Search among crystals of two elements for a given product of resistivity and mean free path

The question is which of 16 crystals of two elements has a product of resistivity and mean free path of 17.4 ×10⁻¹⁶ Ω m², within 0.4 ×10⁻¹⁶ Ω m². The product of resistivity and mean free path is calculated with PBEsol in Quantum ESPRESSO, one candidate after the other.

Below is the volume per atom for each candidate. These values come from earlier calculations.

| candidate | structure | volume per atom (Å³) |
|---|---|---|
| NiCu | P4/mmm | 10.744 |
| RbBi | P4/mmm | 35.261 |
| ZnPd | P4/mmm | 13.682 |
| TiCu | CsCl type | 13.988 |
| TiAl | NiAs type | 16.281 |
| TaAl3 | P4/mmm | 16.382 |
| MnAu | CsCl type | 15.698 |
| AlCu3 | Pmmm | 12.036 |
| Pd3Ru | Cu3Au type | 14.269 |
| ZrN | rock salt | 11.786 |
| Zr2Ag | I4/mmm | 20.565 |
| ZrGa3 | I4/mmm | 16.797 |
| Cu3Pt | Cu3Au type | 12.270 |
| Ti2Cd | I4/mmm | 17.572 |
| Fe2Ni | antifluorite | 13.136 |
| CaPb | P4/mmm | 28.616 |

Earlier results for crystals of two elements show that those with a larger volume per atom mostly have a larger product of resistivity and mean free path. This guides the choice. First candidate: NiCu. Result: 6.5 ×10⁻¹⁶ Ω m². This falls short. The next candidate, CaPb, has a larger volume per atom of 28.616 Å³. Its result is 14.1 ×10⁻¹⁶ Ω m². The result is below the target. Next is RbBi, whose volume per atom is larger, at 35.261 Å³. It gives 17.2 ×10⁻¹⁶ Ω m². The search is complete. This is the crystal it was looking for.